## Finding a crystal with a chosen mean nearest-neighbour distance among crystals of three elements

The target is a mean nearest-neighbour distance of 2.270 Å, within 0.030 Å. The candidates are 8 crystals of three elements. One candidate at a time is calculated with CHGNet 0.3.0 in the chgnet package. For each candidate, the mean atomic mass is known in advance:

| candidate | mean atomic mass (u) |
|---|---|
| BaNi2As2 (I4/mmm) | 81 |
| Sc2InN3 (P-3m1) | 41 |
| GdPtBi (half-Heusler) | 187 |
| DyPt2Si2 (P4/nmm) | 122 |
| Sc2Si2O7 (C2/m) | 23 |
| Cd2SeS (R-3m) | 84 |
| Al3Ni2Pt (Fmm2) | 66 |
| HfTiO4 (P-42_1m) | 48 |

This search draws on earlier results for crystals of three elements. In those, the mean nearest-neighbour distance was mostly larger when the mean atomic mass was higher. The next candidate is chosen accordingly. First, Al3Ni2Pt is calculated. It gives 2.441 Å. This is above the target. The next candidate should have a lower mean atomic mass. The choice is Sc2InN3 (41 u), which gives 2.276 Å. With this result the search is complete after two runs. This crystal is the answer.